### Which of the crystals of space group P4/mmm that contain oxygen has the wanted shear modulus

We search 8 crystals of space group P4/mmm that contain oxygen for a shear modulus of 82.77 GPa, within 1.00 GPa, calculating one candidate at a time with PBE in VASP.

The table lists the mean nearest-neighbour distance of every candidate, taken from earlier calculations.

```
candidate  mean nearest-neighbour distance (Å)
Ca2NbAlO6                                2.053
HfAl2GeO6                                1.980
CaZrSO2                                  2.334
HfAl2PbO6                                1.998
LiLaTi2O6                                2.091
LaYAl2O6                                 2.026
Ba2ScTaO6                                2.190
HfAl2SnO6                                1.993
```

Earlier results for crystals of space group P4/mmm that contain oxygen show that those with a larger mean nearest-neighbour distance mostly have a lower shear modulus. This guides the choice among the candidates. The calculation for HfAl2SnO6, the first candidate, gives 117.87 GPa. The result is above the target. We turn to Ba2ScTaO6, whose mean nearest-neighbour distance is larger at 2.190 Å, and obtain 92.51 GPa. Since the value exceeds the target, CaZrSO2 follows, with a larger mean nearest-neighbour distance of 2.334 Å. It yields 61.73 GPa. No crystal meeting the condition was found in three runs. Taken together with the guiding rule, the results narrow the wanted mean nearest-neighbour distance to the interval between 2.190 Å and 2.334 Å. The untried candidates all lie outside it, so the search ends. The closest value obtained was 92.51 GPa, for Ba2ScTaO6.